Goal: the share of Al replaced by Zn at which Al5Ni2 (I4/mmm) has a lattice parameter a of 2.8183 Å, within 0.0008 Å. Calculations with PBEsol in VASP. Choice of setting is restricted to 0, 4, 10 and 20 %.

The first setting, 20 %, gives 2.7969 Å. Value too low at the extreme setting of the first run. That leaves settings on one side only. Next: 4 %, giving 2.8165 Å. The last step helped but fell short, so 0 % is next, giving 2.8186 Å. That meets the target of 2.8183 Å within tolerance after three runs. Search complete.